We have 12 crystals that contain boron and want one whose density is 7.4 g/cm³, plus or minus 0.2 g/cm³. One candidate at a time, we calculate it with PBEsol in VASP 6.6.1. Here's the mean atomic mass of each candidate, known before we start.

| candidate | structure | mean atomic mass (u) |
|---|---|---|
| Fe2NiB | I-4 | 45.30 |
| Al3Ga2In6BSb12 | P1 | 99.22 |
| LaCd2Ru2B | P4/mmm | 96.11 |
| B3AsP2 | Pmm2 | 28.22 |
| Cr2AlB2 | Cmmm | 30.52 |
| AlIn2B3As6 | Cm | 61.55 |
| GaB6Sb2As5 | R3m | 53.77 |
| Al2GaBAs4 | P3m1 | 54.27 |
| FeBO3 | R-3c | 22.93 |
| FeNi3B4 | Cm | 34.40 |
| Ga3InBBi5 | R3m | 137.97 |
| YSc4BN6 | P2/m | 30.30 |

The choice is guided by earlier results for crystals that contain boron, in which a higher mean atomic mass mostly came with a higher density. So we try Al3Ga2In6BSb12 first, and the density is 5.4 g/cm³. The result is below the target, so we pick a crystal with a higher mean atomic mass, namely Ga3InBBi5 at 137.97 u, and get 7.5 g/cm³. So this crystal is the match, and the search ends after two runs.